Using PBE in Quantum ESPRESSO, I searched for the strain along [001] under uniaxial stress at which MgZn2SnO4 (P-42m) has a uniaxial stress of −0.9 GPa, to within 0.1 GPa. The available runs cover -1.6, -0.8, +0.8 and +1.6 % and nothing in between.

At −0.8 % the result is −0.5 GPa.

At this point the value was too high, and it is known that more stretching needs more tensile stress. Following that, I tried −1.6 %, which gave −0.9 GPa. That is within the tolerance, so I ended the search here after two runs.